Screening crystals of space group Cmc2_1 that contain oxygen for a given volume per atom

Among 12 crystals of space group Cmc2_1 that contain oxygen, one with a volume per atom of 12.1 Å³, within 0.3 Å³, is sought. Calculations use PBEsol in VASP 6.6.1, for one candidate at a time.

Each candidate is listed below with its known mean atomic mass.

```
candidate  mean atomic mass (u)
ZnGeO2                    42.50
Si2As2O                   44.40
Li2PbO3                   44.85
Cs2PbO3                   86.84
Mg3Sn2O7                  35.19
MgCdHgO3                  64.22
BaSnPbO4                  75.32
Na2GeO3                   27.77
Sr2Nb2O7                  43.00
La2SeSO2                  70.14
La2TiGeO7                 46.39
MgZnCdO3                  41.68
```

Earlier results for crystals of space group Cmc2_1 that contain oxygen show that those with a higher mean atomic mass mostly have a larger volume per atom. This guides the choice of candidate.

The first candidate is MgCdHgO3. Its volume per atom comes out at 15.1 Å³.

The result is too high. We turn to a lower mean atomic mass and choose La2TiGeO7 (46.39 u). It yields 12.2 Å³.

This is the crystal that was sought.